### Finding a crystal with a chosen formation energy among crystals of four elements

The task is to find, among 13 crystals of four elements, a crystal with a formation energy of -1.9288 eV/atom, to within 0.0800 eV/atom. Each candidate is calculated separately with PBEsol in VASP 6.6.1. For every candidate, the mean nearest-neighbour distance is already known from earlier calculations. Here they are.

```
candidate,structure,mean nearest-neighbour distance (Å)
LaCN2F,Cmcm,1.76
Al3NiPtRh,P4mm,2.54
CaMgAsCl,Pmm2,2.64
AlGa2Sb4As,P-4m2,2.68
AlCuAs2P2,C2,2.33
La2ZnSi3Ge3,Amm2,2.56
Rb2NbSbO6,Fm-3m,2.17
MgTi4CdO8,F-43m,2.02
MnGeTeSe,R3m,2.75
MgCd4HgS6,Cm,2.50
Zr2Hf2TiN5,R-3m,2.22
Al2Ga4Sb3N3,Cm,2.12
NiPt2IrSi4,Pm,2.38
```

A trend from earlier results guides the choice. Among crystals of four elements, those whose mean nearest-neighbour distance is larger mostly have a formation energy that is higher.

We begin with La2ZnSi3Ge3. Its formation energy comes out as -0.3993 eV/atom. The value is above the target. We therefore choose MgTi4CdO8, which has a smaller mean nearest-neighbour distance of 2.02 Å, and obtain -2.6842 eV/atom. A linear estimate from the last two results points to a mean nearest-neighbour distance of about 2.20 Å. Among the remaining crystals, Zr2Hf2TiN5 is closest at 2.22 Å, and it yields -1.9564 eV/atom. We are now within the tolerance, so this is the crystal the search was meant to find.